## CdTe (zinc blende): finding the share of Te replaced by Se that gives a wanted lattice parameter a

This entry tracks a search for the share of Te replaced by Se that brings the lattice parameter a of CdTe (zinc blende) to 6.1801 Å, within 0.0200 Å, using PBEsol calculations in VASP. Calculations are available only at the following settings: 0, 25, 50, 75 and 100 %.

A first calculation at 25 % yields 6.3927 Å. That is too high, and one run alone does not show which way to move, so a second run was made at 50 %. It gives 6.2921 Å. A straight-line estimate through the last two runs lands at about 78 %. Since 75 % is the nearest available setting, that was run next, giving 6.1917 Å. That is close enough to the target of 6.1801 Å, and the search ends.